## Finding a target band gap among crystals that contain oxygen

Using the unnamed code with PBE0, candidates from 9 crystals that contain oxygen are calculated one by one until one has a band gap of 3.20 eV within 0.30 eV.

Each candidate's volume per atom, known from earlier calculations, is shown in the table.

<table>
<tr><th>candidate</th><th>volume per atom (Å³)</th></tr>
<tr><td>SiO2 (P3_221)</td><td>12.63</td></tr>
<tr><td>Mg2SO (P3m1)</td><td>16.87</td></tr>
<tr><td>SiO2 (I-42d)</td><td>14.96</td></tr>
<tr><td>BaZrO3 (cubic perovskite)</td><td>14.73</td></tr>
<tr><td>HfO2 (P4_2/nmc)</td><td>11.09</td></tr>
<tr><td>SiO2 (P4_2/nmc)</td><td>10.89</td></tr>
<tr><td>SnO (rock salt)</td><td>16.33</td></tr>
<tr><td>Mg3SnO (Pm-3m)</td><td>16.41</td></tr>
<tr><td>ZrO2 (Pca2_1)</td><td>11.28</td></tr>
</table>

Guiding the choice is a trend from earlier results for crystals that contain oxygen: those with a larger volume per atom mostly have a smaller band gap.

A first calculation, for SiO2 (I-42d), returns 8.37 eV. Above target, so the search moves to a larger volume per atom: Mg2SO at 16.87 Å³ gives 3.35 eV. That matches the target of 3.20 eV, so this is the crystal the search was looking for. Total: two runs.